**Strain normal to the plane of HfTi2TaO8 (Pmmm) as a function of biaxial strain in the (001) plane**

We determine, with PBEsol in VASP 6.6.1, the biaxial strain in the (001) plane at which HfTi2TaO8 (Pmmm) attains a strain normal to the plane of 0.44 % to within 0.05 %. Calculations are available only at -1, -0.5, +0.5 and +1 %.

At −0.5 %, the result is 0.23 %. The value is too low. Since a crystal that is stretched in a plane usually gets thinner across it, the next setting is −1 %, which gives 0.45 %. The result lies within tolerance, so the search stops after two runs.